Using GPAW 26.7.0 with HSE06@PBE, I looked for the share of Si replaced by Sn at which the band gap of Si3GeO8 (Pmmm) came to 3.378 eV, allowing a deviation of 0.200 eV. I used structures that had been relaxed beforehand with PBE. The calculations could only be run at 0, 33.3, 66.7 and 100 %.

I started at 100 %, which gave 2.147 eV. The result from the first run, made at an end setting, was too low. Because no setting existed past that end, the search could only continue in one direction, and 33.3 % gave 3.660 eV. Between 33.3 % and 100 % the result crossed the target, so I picked 66.7 % in that range. The result was 2.898 eV. No setting hit the target. The results for 33.3 % and 66.7 %, which are neighbours among the available settings, bracketed 3.378 eV, but neither was within the tolerance. The closest was 33.3 % at 3.660 eV, and a straight line between the two results reaches the target at about 46 %.